Locating a crystal with a chosen transverse speed of sound among crystals of space group Imma

The question is which of 14 crystals of space group Imma has a transverse speed of sound of 2.10 km/s, within 0.07 km/s. We calculate the transverse speed of sound for one candidate at a time, with PET-MAD-S 1.6 in UPET 0.3.1.

For every candidate, the mean atomic mass is known beforehand. It is given in the following table.

| candidate | mean atomic mass (u) |
|---|---|
| ZrSnSe4 | 87.6 |
| MoGeS4 | 49.5 |
| PtSnS4 | 73.7 |
| LiCuAu | 89.2 |
| MgCuHg | 96.1 |
| ZrAlPd | 74.9 |
| ZrHfIn2N4 | 69.4 |
| Hf2TaNbC4 | 84.9 |
| HfTiSe4 | 90.4 |
| TaNbC2 | 74.5 |
| SnSeS | 76.6 |
| HfSnS4 | 70.9 |
| Hf2SnN4 | 76.0 |
| TaW | 182.4 |

Earlier results for crystals of space group Imma show that those with a higher mean atomic mass mostly have a lower transverse speed of sound. This guides the choice of the next candidate.

We start with ZrAlPd and obtain a transverse speed of sound of 3.38 km/s. The result is above the target. We therefore choose a candidate with a higher mean atomic mass, namely MgCuHg (96.1 u), and obtain 1.74 km/s. A straight line through the last two results puts the target at a mean atomic mass of about 91.4 u. Of the remaining candidates, HfTiSe4 (90.4 u) comes nearest. It gives 2.14 km/s. The search is complete: this is the crystal we were after, found after three runs.